Runs with LDA in SIESTA are to find the biaxial strain in the (010) plane at which the volume per atom of Mo2Te3Se (Imm2) is 23.735 Å³, within 0.050 Å³. Runs are possible only at -1, 0, +1 and +2 %.

Beginning at +2 %: 24.053 Å³. Because stretching a crystal usually gives it more volume and the current value is too high, 0 % is tried next. It gives 23.370 Å³. The last two points, joined by a straight line, give about +1.1 %. Closest available is +1 %, giving 23.709 Å³. This lies within tolerance. No further runs are needed.